We search 8 crystals of space group R3m for one with a band gap of 0.9 eV, within 0.1 eV, computing candidates one by one with HSE03 in the unnamed plane-wave code. The structures had been relaxed beforehand with PBE.

For guidance, the known mean atomic mass of every candidate is listed here.

\begin{tabular}{lr}
\hline
candidate & mean atomic mass (u) \\
\hline
Mg2ZnGeO4 & 31.33 \\
In2SbAs & 106.58 \\
ZnBe3Te3S & 63.41 \\
Al3InSb4 & 85.35 \\
Al2In3P5 & 55.33 \\
NaLiMgMn3O8 & 24.79 \\
Al2In3N5 & 46.85 \\
Sn4PbTe2S3 & 103.34 \\
\hline
\end{tabular}

For crystals of space group R3m, earlier results mostly pair a higher mean atomic mass with a smaller band gap. Candidates are picked with this in mind.

A first run on In2SbAs yields 0.0 eV. With the result too low, we turn to Al3InSb4, which has a lower mean atomic mass (85.35 u). Result: 1.1 eV. With the result too high, we turn to Sn4PbTe2S3, which has a higher mean atomic mass (103.34 u). Result: 0.2 eV. A mean atomic mass between 85.35 u and 103.34 u is what the results so far and the search rule ask for. None of the untried candidates has one, so the search closes without a hit. The nearest value was 1.1 eV, for Al3InSb4.